# Which pressure gives Ta2O5 (C2/c) the electronic permittivity I want

Goal: an electronic permittivity of 5.24 for Ta2O5 (C2/c), within 0.01, by adjusting the pressure. Calculations: r2SCAN, the unnamed code. Runs are possible at 0, 3, 6 and 9 GPa and at no other settings.

At 0 GPa the result is 5.13.

The next run uses 3 GPa and gives 5.17. I chose it because the first run, made at the extreme setting, gave a result that was too low, so only settings on one side were left.

By a straight line through the two latest results the target lies at about 8.3 GPa. At 9 GPa, the closest available, I get 5.25.

This meets the target of 5.24 within the tolerance, and I stopped after three runs.